### Adjusting strain along [0001] under uniaxial stress to reach a set volume per atom in ZnS (P6_3mc)

For ZnS (P6_3mc), the strain along [0001] under uniaxial stress was sought at which the volume per atom equalled 20.18 Å³ to within 0.02 Å³. The runs used PBE in VASP 6.6.1. Only the settings -4.5, -3, -1.5 and 0 % were available for the runs.

At -3 %, the first run gave 19.87 Å³.

At this point the result was too low. It is known that stretching a crystal usually gives it more volume. The search therefore moved to 0 %, which gave 20.18 Å³. With the result within the tolerance around the target of 20.18 Å³, the search was complete after two runs.